The question is at which biaxial strain in the (010) plane the minimum direct gap of ZnGeN2 (Pna2_1) reaches 1.78 eV, within 0.02 eV. Calculations with PBE in VASP 6.6.1 answer it. We can run calculations at the following settings only: -2.4, -1.2, 0, +1.2 and +2.4 %.

A first calculation at 0 % yields 1.68 eV. This is too low. With one run, the right direction is unknown. The second run uses -1.2 %. Its result is 1.77 eV. The result lies within the tolerance. The search took two runs in total.